The aim is the biaxial strain in the (10-10) plane at which Si5SnC6 (P3m1) has a density of 4.07 g/cm³, within 0.01 g/cm³. Runs with PBEsol in GPAW 26.7.0 are used to find it. Runs are available only at -3.6, -2.4, -1.2 and 0 %.

The first run, at -3.6 %, gives 4.31 g/cm³. It is known that stretching a crystal usually lowers its density. The value so far being too high, -1.2 % was chosen next and gave 4.15 g/cm³. A linear estimate points to roughly 0.0 %, so the next run is at the nearest setting, 0 %. It gives 4.07 g/cm³. The value is close enough to the target, so no further run is needed. The search took three runs.